Using PBEsol in SIESTA, we calculate the formation energy of 12 crystals of space group Cmmm one by one until a value of -2.098 eV/atom, within 0.100 eV/atom, is found.

Earlier calculations provide the mean nearest-neighbour distance for every candidate. These values are collected below.

```
candidate  mean nearest-neighbour distance (Å)
LaAl2Ni                                  2.628
CoNi3Si8                                 2.306
Mn3Zn2Cd                                 2.629
NiCu3                                    2.487
AlWSe4                                   2.487
Na2AgF4                                  2.154
Ta3NbC4                                  2.216
TaAlSe2O2                                2.152
SrLaCuO4                                 2.100
CuAg2Rh                                  2.717
CaZnF4                                   2.068
Sc3GaN4                                  2.188
```

For crystals of space group Cmmm, earlier results indicate that the formation energy is mostly higher when the mean nearest-neighbour distance is larger. The search makes use of this.

1. A first calculation for CoNi3Si8 yields -0.501 eV/atom.
2. The value exceeds the target, so we turn to a smaller mean nearest-neighbour distance and calculate CaZnF4 (2.068 Å), which yields -3.219 eV/atom.
3. From the last two results, a linear estimate suggests a mean nearest-neighbour distance of about 2.166 Å. We therefore calculate Na2AgF4, whose mean nearest-neighbour distance of 2.154 Å is the closest left, and obtain -2.050 eV/atom.

This crystal is therefore the one that was sought, and the search ends after three runs.